## Tuning the isotopically pure lattice thermal conductivity at 300 K of SiO2 (P3_221) by biaxial strain in the (0001) plane

At which biaxial strain in the (0001) plane does the isotopically pure lattice thermal conductivity at 300 K of SiO2 (P3_221) come to 6.82 W/(m K), within 0.20 W/(m K)? Calculations with r2SCAN in the unnamed plane-wave code are used to answer this. Only the following settings can be computed: -2, -1, 0, +1 and +2 %.

At -1 %, the first calculation gives 8.13 W/(m K). Too high so far. To find out which way to go, a second run is made at 0 %, with the result 6.92 W/(m K). The value falls inside the tolerance, which ends the search.